This search goes through 11 crystals of space group P4/nmm to find one with a maximum zone-centre phonon frequency without LO shift of 434 cm⁻¹, within 10 cm⁻¹. Candidates are calculated one by one with PBE+D3(BJ), using the unnamed plane-wave code. The table below lists the mean nearest-neighbour distance for each candidate. These values come from earlier calculations.

| candidate | mean nearest-neighbour distance (Å) |
|---|---|
| ZnO | 2.0087 |
| LiHO | 1.2936 |
| SnO | 2.2412 |
| CuS | 2.2921 |
| ScBiS2O | 2.4119 |
| CoS | 2.1669 |
| NiS | 2.2028 |
| LuBiS2O | 2.4499 |
| LaBiTe2O | 2.7307 |
| MgO | 1.9886 |
| BaO | 2.5735 |

For crystals of space group P4/nmm, earlier results give a useful rule: when the mean nearest-neighbour distance is larger, the maximum zone-centre phonon frequency without LO shift is mostly lower. The choice below follows this rule.

We start with MgO, which gives 653 cm⁻¹. To lower the result, we choose a larger mean nearest-neighbour distance. The candidate CoS (2.1669 Å) gives 370 cm⁻¹. The value is short of the target, so a crystal with a smaller mean nearest-neighbour distance comes next. For ZnO, with 2.0087 Å, the result is 555 cm⁻¹. No crystal was found. To see why the search stops, compare two facts. First, the results so far and the search rule require a mean nearest-neighbour distance between 2.0087 Å and 2.1669 Å. Second, none of the candidates not yet tried lies in that range. The result nearest to the range was 370 cm⁻¹, for CoS.